Target: a lattice parameter a of 5.831 Å for ScTaGe4 (F222), within 0.040 Å. Setting varied: share of Ge replaced by Pb. Method: PBE in VASP. Values are available at 0, 25, 50, 75 and 100 %. Other settings have no entries.

First run: at 100 %, 6.017 Å. At the end setting of the first run, the value was too high. So the search can only move one way. 75 % comes next, with a result of 5.840 Å. This matches the target of 5.831 Å within the tolerance. The search stops after two runs.